Which of 15 crystals of four elements has a band gap of 4.1 eV, within 0.1 eV? The band gap is determined for one candidate at a time with VASP using evGW0@r2SCAN. Structural relaxation preceded the calculations and was performed with HSE06.

Listed below is the known mean atomic mass of each candidate crystal.

| candidate | mean atomic mass (u) |
|---|---|
| Al2CuAsSe2 (I-4m2) | 58.4 |
| LaYAl2O6 (P4/mmm) | 37.8 |
| SrSc2ZrO6 (P4/mmm) | 36.5 |
| SrCaTi2O6 (I-42m) | 31.9 |
| Ba2ZrTiO6 (P4/mmm) | 51.0 |
| BaSnPbO4 (Cmc2_1) | 75.3 |
| CaSn2PbO6 (P4/mmm) | 58.1 |
| Ca2Ti2S3O3 (Fmm2) | 32.0 |
| Ga2Cu2Se3S (C2) | 66.9 |
| MgZnC2N4 (P2/m) | 21.2 |
| SiGe2Sn3N8 (Cm) | 45.8 |
| Ga4InSb4P (I-4) | 91.2 |
| HfZn2SnO6 (R3) | 52.4 |
| In2CdSiAs4 (I-42m) | 83.7 |
| Sc2In2P3F3 (C2) | 46.9 |

For crystals of four elements, earlier results show that the mean atomic mass and the band gap mostly move in opposite directions, with a higher mean atomic mass usually coinciding with a smaller band gap, and the search made use of this.

1. Calculated first, Ga4InSb4P has a band gap of 1.0 eV.
2. Because the last value is too low, Sc2In2P3F3 is chosen next for its lower mean atomic mass of 46.9 u, yielding 1.5 eV.
3. Since the target is undershot, the next candidate is MgZnC2N4, whose mean atomic mass is lower at 21.2 u, and it returns 4.4 eV.
4. The linear estimate points to a mean atomic mass of about 23.9 u, and among the crystals still available SrCaTi2O6, at 31.9 u, lies closest. It gives 4.1 eV.

As this result meets the target within the tolerance, this crystal is the one being looked for, and the search was complete after four runs.